To find the biaxial strain in the (001) plane at which the density of SnO (P4/nmm) comes to 6.28 g/cm³, give or take 0.01 g/cm³, I did a series of PBE+D3(BJ) runs in the unnamed code. Runs are possible at 0, +1.2, +2.4 and +3.6 % and at no other settings.

I began with 0 % and got 6.39 g/cm³. The result so far is too high. Since stretching a crystal usually lowers its density, I moved to +2.4 %, which gives 6.20 g/cm³.

The linear estimate from the last two points is about +1.4 %. I ran the closest available setting, +1.2 %, and got 6.29 g/cm³. That is within the tolerance, so the search ends here.

The table below lists every run from this page in the order they were done.

```
strain (%)  density (g/cm³)
0                      6.39
2.4                    6.20
1.2                    6.29
```